TiPd (Pmma): setting density by strain along [100] under uniaxial stress

TiPd (Pmma): the strain along [100] under uniaxial stress that gives a density of 8.57 g/cm³ within 0.01 g/cm³ is sought. Each run uses PBEsol in the unnamed code. The grid of settings is fixed at -3.6, -2.4, -1.2 and 0 %, so every run has to use one of these.

Run 1: 0 %, result 8.49 g/cm³.

As stretching a crystal usually lowers its density, a value that is too low calls for a step toward −1.2 %. That run gives 8.52 g/cm³.

Drawing a line through the last two results gives about −3.2 %. At −3.6 % the result is 8.57 g/cm³.

Close enough to the target of 8.57 g/cm³. Search finished.